Searching for a wanted formation energy across crystals of space group P3m1 that contain tin

The task is to pick, from 10 crystals of space group P3m1 that contain tin, a crystal whose formation energy is -0.23 eV/atom, give or take 0.03 eV/atom. Each candidate is calculated in turn with PET-OMat-S, using UPET. For each candidate, the mean nearest-neighbour distance is already known from earlier calculations. The table that follows lists them.

```
candidate	mean nearest-neighbour distance (Å)
NiSnN2	2.02
Ti2CoCuSn2	2.59
MgSnPbS3	2.80
Zn3Sn5SeS7	2.53
Si7SnC8	1.91
PtSi5SnC5	1.94
Y2MgAg2Sn	2.90
CoSnN2	2.01
Si4GeSnC4	1.97
Ni2Cu3Pd4Sn3	2.60
```

When we choose among the candidates, a pattern from earlier results helps. In crystals of space group P3m1 that contain tin, those with a larger mean nearest-neighbour distance mostly have a lower formation energy. We start with Y2MgAg2Sn, whose formation energy comes out as -0.38 eV/atom. Since the value is too low, a crystal with a smaller mean nearest-neighbour distance is chosen next. This is Ni2Cu3Pd4Sn3, with 2.60 Å, and it gives -0.23 eV/atom. That is within the tolerance, which means we have found the crystal we wanted.